## Finding the shear strain between [0001] and [11-20] that gives Y2O3 (P-3m1) the minimum direct gap we want

We run GPAW with LDA on Y2O3 (P-3m1) and change the shear strain between [0001] and [11-20] until the minimum direct gap lands on 4.289 eV, within 0.005 eV. The structures we start from come out of an earlier relaxation with r2SCAN, not with the method used here. The runs are limited to 0, +1.8, +3.6 and +5.4 %, and nothing in between.

At 0 %, our first calculation gives 4.394 eV. Starting at an end of the range, we get a value that is too high. That leaves one direction to search in. +1.8 % comes next and gives 4.382 eV. The last step helps but doesn't reach the target, so we continue to +3.6 %. That gives 4.346 eV. The linear estimate from the last two runs puts the target at about +6.5 %. So we go to +5.4 %, the nearest setting we have, which gives 4.290 eV. Close enough: the result sits within the tolerance, so the search ends here.